To find the share of N replaced by P for which the density of TaNb3N4 (Pmm2) is 8.96 g/cm³ (within 0.10 g/cm³), I ran a series of PET-OMat-S calculations in UPET. Only 0, 25, 50, 75 and 100 % can be used as settings.

At 0 %, the first calculation yields 9.67 g/cm³.

First run: an extreme setting, and the value is too high. There is nothing further out in that direction, so the search moves the other way. 50 % gives 8.29 g/cm³.

Drawing a straight line through the two most recent results puts the target at roughly 26 %. The nearest setting I can use is 25 %. It gives 8.96 g/cm³.

This is within the tolerance of the target, so I stopped the search here.

The table below lists all runs described above, in the order in which I carried them out.

```
share replaced (%)  density (g/cm³)
0                              9.67
50                             8.29
25                             8.96
```